This record follows a search for the biaxial strain in the (111) plane that brings the mean nearest-neighbour distance of CeO2 (fluorite) to 2.328 Å, within 0.002 Å. All runs used CHGNet 0.3.0+D3(BJ) in the chgnet package. Keep in mind that runs exist for 0, +0.5, +1 and +1.5 % only.

At 0 %, the first run gives 2.354 Å. With the first run at the edge of the range and its value too high, there is just one direction left. We continue with +0.5 % and obtain 2.341 Å.

Drawing a straight line through the last two results, we expect the target at about +1.00 %. The run at +1 %, the nearest setting we can use, gives 2.329 Å. The target is reached at +1 %, where the value is 2.329 Å. That took three runs altogether.